# Target mean nearest-neighbour distance among crystals of space group Cm

Target: a mean nearest-neighbour distance of 2.0919 Å, within 0.0200 Å, among 12 crystals of space group Cm. Each candidate is calculated in turn with SevenNet-0 in SevenNet.

The mean atomic mass of each candidate is already known:

```
candidate     mean atomic mass (u)
Cd7HgS8                      77.75
Y3Sc2BN6                     37.62
Ag4GeCS6                     59.04
NaLi7O4                      11.30
Sc3AlO6                      25.78
HfSi2GeO8                    36.27
Ag2HgSiSe3O                  87.17
MgZnSe2                      61.91
Ti3Ta4C7                     67.96
Zn5CdSe3S3                   64.37
CaMg2ZnCd2O6                 39.57
LaLu5Al2O12                  62.99
```

Earlier results for crystals of space group Cm show that those with a higher mean atomic mass mostly have a larger mean nearest-neighbour distance, which guides the choice. First, LaLu5Al2O12 is calculated: 1.9797 Å. The value is below the target. A candidate with a higher mean atomic mass, Cd7HgS8 at 77.75 u, gives 2.5752 Å. Linear estimation from the last two results suggests a mean atomic mass near 65.77 u. Among the remaining crystals, Zn5CdSe3S3 with 64.37 u is closest and gives 2.4090 Å. After three runs, the search ends without a match. The results so far and the rule guiding the search place the wanted mean atomic mass between 62.99 u and 64.37 u, and no untried candidate falls in that range. The closest result was that of LaLu5Al2O12, at 1.9797 Å.